## Notes on biaxial strain in the (100) plane and the target density of TaNb2C3 (Immm)

Goal for TaNb2C3 (Immm): find the biaxial strain in the (100) plane that gives a density of 9.97 g/cm³, to within 0.02 g/cm³. Runs are done in MACE at the MACE-MPA-0 level. Runs can be done only at -3.6, -2.4, -1.2 and 0 %.

Starting at 0 %, the calculation gives 9.82 g/cm³. So far the value is too low. Known from physics: stretching a crystal usually lowers its density. Next run uses −1.2 % and gives 9.97 g/cm³. This meets the target of 9.97 g/cm³. Search ends.